## The biaxial strain in its plane at which Mg2Cd2I5Cl3 (single layer) reaches a target ionisation energy

At which biaxial strain in its plane does the ionisation energy of Mg2Cd2I5Cl3 (single layer) come to 7.03 eV? We accept results within 0.01 eV. The calculations use HSE06 in VASP 6.6.1. The relaxation of the structures was done beforehand, with PBEsol. The runs are limited to 0, +1, +2 and +4 %.

The first run is at 0 %. It gives 6.74 eV. The search started at one end of the range, and the result was too low. That leaves only the settings on one side. I chose +2 % for the next run. The result was 6.89 eV. A linear estimate from the last two runs gives about +3.9 %. The closest setting we have is +4 %. The run there gives 7.03 eV. So the target of 7.03 eV is met within the tolerance. It took three runs.